Finding the strain along [0001] under uniaxial stress that gives Sc2GaInO6 (P-3m1) a chosen volume per atom

Calculations with PBE in CP2K 2026.2 are used to find out at which strain along [0001] under uniaxial stress the volume per atom of Sc2GaInO6 (P-3m1) equals 12.767 Å³, within 0.010 Å³. Only the following settings are available for runs: -1.5, -0.75, 0, +0.75 and +1.5 %.

At 0 %, the starting point, the result is 12.639 Å³. Because stretching a crystal usually gives it more volume, a result that is too low points toward +1.5 %. Running at +1.5 %, we obtain 12.763 Å³. The value falls within the tolerance, so no further runs are needed. In all, the search took two runs.